### Screening crystals of two elements by band gap

Among 10 crystals of two elements, which one reaches a band gap of 1.76 eV, within 0.20 eV? Calculations with TASK in GPAW go through them one at a time. Before these calculations, the crystal structures were relaxed with HSE06. The table below gives the known mean atomic mass of each candidate.

| candidate | structure | mean atomic mass (u) |
|---|---|---|
| HfSe2 | P4_2/nmc | 112 |
| TiO2 | I4_1/amd | 27 |
| SnO2 | Fd-3m | 50 |
| YN | rock salt | 51 |
| SiGe | zinc blende | 50 |
| ZnTe | P6_3mc | 96 |
| AlSb | zinc blende | 74 |
| MgS | zinc blende | 28 |
| Cu2Se | Pn-3m | 69 |
| MgS | rock salt | 28 |

The choice is guided by a trend seen earlier for crystals of two elements: those with a higher mean atomic mass tend to have a smaller band gap.

The first candidate is MgS (zinc blende), with a band gap of 5.56 eV.

That is too high, so a crystal with a higher mean atomic mass is next: ZnTe, whose mean atomic mass is 96 u. It gives 2.54 eV.

Too high, so the next pick has a higher mean atomic mass. That is HfSe2, at 112 u, and it comes out at 1.24 eV.

Result: no crystal found. The expected mean atomic mass is somewhere between 96 u and 112 u, going by the data so far and the rule used to pick candidates. No untried candidate lies in that interval. For reference, the closest value came from HfSe2: 1.24 eV.